## Dependence of the in-plane stress of Ta2Ru9W (P4/mmm) on biaxial strain in the (001) plane

For Ta2Ru9W (P4/mmm), the aim is an in-plane stress of -5.32 GPa within 0.50 GPa, reached by varying the biaxial strain in the (001) plane. The runs use PBEsol in VASP. Calculations are available only at the settings -1, -0.5, +0.5 and +1 %.

A first calculation at -0.5 % yields -2.47 GPa.

Physical reasoning fixes the next step. The present value is too high, and more stretching needs more tensile stress, so the search continues with -1 %, giving -5.13 GPa.

With the result inside the tolerance, the search is complete after two runs.